Which biaxial strain in the (001) plane gives KNaMgF4 (I4mm) a minimum direct gap of 6.352 eV, to within 0.010 eV? This is determined by calculations with PBEsol in GPAW 26.7.0. No settings other than -3.6, -2.4, -1.2 and 0 % can be run.

A first calculation at 0 % yields 6.273 eV. The value from the first run, taken at a range limit, is under the target. The search continues on the one open side with -2.4 %, which gives 6.420 eV. The last two results, joined by a straight line, reach the target at about -1.3 %. At -1.2 %, the nearest available setting, the result is 6.347 eV. This matches the target within tolerance. Three runs in total.